At which biaxial strain in the (111) plane does the mean nearest-neighbour distance of Ni3Ge (Cu3Au type) reach 2.38 Å, within 0.01 Å? We answer this with MS-PBEl calculations in VASP 6.6.1. The available settings are -4.5, -3, -1.5 and 0 %. No other settings can be run.

First run: 0 %, giving 2.50 Å.
Because stretching a crystal usually moves its atoms apart, a result that is too high calls for a move toward -3 %. That run gives 2.42 Å.
From the last two runs, a straight line hits the target at roughly -4.5 %. At -4.5 %, the closest setting, the result is 2.38 Å.
That matches 2.38 Å within the tolerance, and the search is done.